Lattice parameter c of Nb2SiC (Pmmn) as a function of pressure

Question: at which pressure does the lattice parameter c of Nb2SiC (Pmmn) reach 7.57 Å, within 0.01 Å? The answer is obtained from PBE calculations in VASP. Calculations are available only at 0, 3, 6 and 12 GPa.

At 0 GPa, the calculation yields 7.64 Å. The result is too high. The next setting, 3 GPa, was taken on the side indicated by the fact that pressure usually shortens the lattice parameters. It gave 7.60 Å. The straight line through the previous two results meets the target at roughly 5.2 GPa, so the next run is at 6 GPa, the closest setting available. It gives 7.56 Å. This meets the target within the tolerance. No further runs were made.

The following table lists all runs, ordered by time of execution.

| pressure (GPa) | c (Å) |
|---|---|
| 0 | 7.64 |
| 3 | 7.60 |
| 6 | 7.56 |